We sought the share of Se replaced by S at which ZnSe (zinc blende) had a lattice parameter b of 3.992 Å, within 0.010 Å, and answered the question with PBE in VASP. Only the settings 0, 33.3, 66.7 and 100 % were open to calculation.

A first run was made at 100 %. It gave 3.851 Å. The opening run sat at the limit of the available settings and fell short of the target. With every remaining setting lying on one side, 66.7 % followed and gave 3.918 Å. A straight line through the two most recent runs met the target at roughly 30 %. Since 33.3 % was the nearest available setting, it was taken next. It gave 3.987 Å. This lay within the tolerance of the target, and the search ended there after three runs.